Screening point defects in crystals that contain nitrogen for a target change in volume per atom

We search 13 point defects in crystals that contain nitrogen for a change in volume per atom of 0.8 %, allowing 0.2 %. The candidates are calculated one after another with r2SCAN, using the unnamed plane-wave code.

For each candidate the distance to the site's neighbours is already known from earlier calculations:

```
candidate,crystal structure,defect,mean distance to neighbours (Å)
ZnGeN2,Pna2_1,"Sn-doped, cell of 32 atoms",2.04
Ta3N5,Cmcm,16.7% Sn,2.17
HfTiCN,R3m,"Mo-doped, cell of 28 atoms",2.24
Al3InN4,P3m1,"Ge-doped, cell of 32 atoms",1.90
Sc4InN3,P6_3/mmc,"V-doped, cell of 48 atoms",2.04
GaIn5N6,P31m,"Pb-doped, cell of 36 atoms",2.27
In5As2P2N,R3m,25% Se,2.73
Nb2CN,P-6m2,"Cl-doped, cell of 48 atoms",2.38
Mg2InSbN4,Pmn2_1,"Na-doped, cell of 64 atoms",2.30
WN,WC type,"B-doped, cell of 36 atoms",2.20
Th2BrN2Cl,P2_1/m,"Te-doped, cell of 24 atoms",3.64
ZrHf2Ta3N6,P3m1,"P-doped, cell of 48 atoms",2.37
TaCr3CN3,P3m1,"Si-doped, cell of 32 atoms",2.32
```

The choice is guided by earlier results for point defects in crystals that contain nitrogen, in which a larger distance to the site's neighbours mostly comes with a larger change in volume per atom.

1. We begin with Cl-doped Nb2CN. Its change in volume per atom comes out as 1.5 %.
2. The result is above the target. We therefore turn to a crystal with a smaller distance to the site's neighbours, namely Ta3N5 with 16.7% Sn (2.17 Å), and obtain 2.1 %.
3. The rule of thumb fails for Ta3N5 with 16.7% Sn, whose result moved away from the target. So the distance to the site's neighbours is not the whole story. We continue the search. Since the value is too high, we choose Ge-doped Al3InN4, whose distance to the site's neighbours is smaller, at 1.90 Å. Its result is 0.7 %.

This crystal meets the target of 0.8 % within the tolerance, so it is the one we wanted.